The question is which of 11 crystals that contain indium has a band gap of 1.2 eV, within 0.1 eV. I answer it by calculating the candidates one after another with PBE+D4 in VASP 6.6.1. For the structures I used geometries previously relaxed with PBE+D3(BJ). The candidates are listed below with their known values of mean atomic mass.

```
candidate      structure  mean atomic mass (u)
Ga3InSe4            P3m1                 79.98
GaIn2Se2S             Cm                 81.56
Ga3InS4             P3m1                 56.53
In2Se3              R-3m                 93.31
Ga6In6TeSe9S2       P31m                 83.74
In6TeSe2S3            Cm                 89.22
InS                P-6m2                 73.44
Ga5In3TeSe7           Cm                 85.84
In2SeS              P3m1                 85.17
InTeI             P2_1/c                123.11
Ga2In2Se3S          P3m1                 79.76
```

Earlier results for crystals that contain indium show that those with a higher mean atomic mass mostly have a smaller band gap, and I used this to guide my choice.

1. First I calculated InS, and the band gap is 0.8 eV.
2. The value is too low. So the next pick is Ga3InS4, whose mean atomic mass is lower, at 56.53 u. It gives 1.3 eV.

This crystal meets the target of 1.2 eV, and I stopped the search here.